Goal: find the strain along [1-100] under uniaxial stress at which the mean nearest-neighbour distance of Bi2TeSe (P3m1) reaches 2.9954 Å, within 0.0010 Å. Calculated with PBE+D3(BJ) in GPAW. The available settings are -4.5, -3, -1.5 and 0 %. Nothing in between can be run.

First run at 0 %: 3.0148 Å.

The result is too high. From physics, stretching a crystal usually moves its atoms apart. So the search goes to -1.5 %. It gives 3.0046 Å.

By a straight line through the last two points, the target lies at about -2.9 %. The run at -3 %, the closest setting available, gives 2.9952 Å.

Close enough to 2.9954 Å. Search done after three runs.